**Screening crystals that contain silver for a target shear modulus**

The task is to find, among 12 crystals that contain silver, a crystal with a shear modulus of 17 GPa to within 1 GPa. Each candidate is calculated in turn with SevenNet-0 in SevenNet. Earlier calculations provide the volume per atom for every candidate, as summarised below.

```
candidate      structure  volume per atom (Å³)
Li3Ag3Sn2           Pmm2                18.467
Mg2Ag             I4/mmm                19.844
CaAgAs          P6_3/mmc                22.625
LuAgF4              R-3m                14.723
Ag3SbO4            P-43n                15.884
Sc2TaNbAgAu           Cm                19.591
Ag2HgSiTeSe2O         Cm                25.764
Ag2Te               Cmce                24.481
AlAgRhRu           F-43m                15.050
NiAgIr2             P4mm                14.300
Ag3Br2F            P-3m1                21.390
NiAgRu2             P4mm                14.123
```

The choice of candidates was guided by earlier results for crystals that contain silver, in which a larger volume per atom mostly came with a lower shear modulus.

The first calculation, for LuAgF4, yields 20 GPa. The value exceeds the target, so the next candidate has a larger volume per atom. This is Ag3SbO4, with 15.884 Å³, and it gives 11 GPa. The straight line through the last two points reaches the target at a volume per atom near 15.110 Å³, and AlAgRhRu, whose volume per atom of 15.050 Å³ is closest among those left, yields 12 GPa. The guiding rule, applied to the results gathered so far, narrows the volume per atom of the wanted crystal to the range from 14.723 Å³ to 15.050 Å³. None of the candidates left to try falls within it, so the screening stops short of its aim, the nearest value being the 20 GPa found for LuAgF4.